Which of the point defects in crystals that contain tantalum has the wanted gap between filled and empty levels

The target was a gap between filled and empty levels of 3.07 eV, within 0.10 eV, and the candidates were 12 point defects in crystals that contain tantalum. I calculated them one at a time with r2SCAN+D3(BJ)-ATM in the unnamed code.

The change in volume per atom of each candidate was already known from earlier calculations:

| candidate | crystal structure | defect | change in volume (%) |
|---|---|---|---|
| ScTaO4 | Pnc2 | Hf-doped, cell of 24 atoms | 0.388 |
| Ta3S5 | P1 | 10% Cl | 1.616 |
| K2TaNbO6 | P4/mmm | Ru-doped, cell of 40 atoms | -0.984 |
| LiTaO3 | R3c | 25% Ga | -0.545 |
| TaVO5 | P2_1/m | 5% N | 0.236 |
| TaAs | I4_1md | V-doped, cell of 36 atoms | -0.644 |
| LaTaO4 | Cmc2_1 | 6.25% Se | 5.068 |
| Sr2TaAlO6 | Fm-3m | 8.33% S | 8.709 |
| Ba2LaTaO6 | R-3 | N-doped, cell of 30 atoms | 0.596 |
| Ca2Ta2O7 | Fd-3m | S-doped, cell of 44 atoms | 2.664 |
| Ta2O5 | Pmmn | 5% As | 4.468 |
| CaTa4O11 | P6_322 | Zr-doped, cell of 32 atoms | 2.196 |

Among point defects in crystals that contain tantalum, earlier results showed change in volume per atom and gap between filled and empty levels mostly rising together: a larger change in volume per atom usually meant a larger gap between filled and empty levels. This guided the choice. I started with TaVO5 with 5% N, which gave 0.56 eV. Too low, so I moved to a larger change in volume per atom and tried LaTaO4 with 6.25% Se, whose change in volume per atom is 5.068 %. The result was 2.81 eV. The result was below the target, so the next candidate needed a larger change in volume per atom. I chose Sr2TaAlO6 with 8.33% S (8.709 %), which gave 3.12 eV. After three runs, Sr2TaAlO6 with 8.33% S gave 3.12 eV, which was within tolerance.